## Finding the biaxial strain in the (001) plane at which ZnTl2GeSe4 (I-42m) reaches a given band gap

In this exercise, the biaxial strain in the (001) plane is varied until the band gap of ZnTl2GeSe4 (I-42m) equals 0.28 eV within 0.01 eV. The values are calculated with revPBE using GPAW 26.7.0. The structures on which these results rest had been relaxed with PBEsol beforehand. Runs may be carried out at -2, -1, 0, +1 and +2 %, and at no other settings.

We begin at 0 %, which yields 0.33 eV. This value is too high. One run alone cannot show which way to go, so we next calculate at -1 %, with the result 0.28 eV. This agrees with the target within the tolerance, and the search concludes.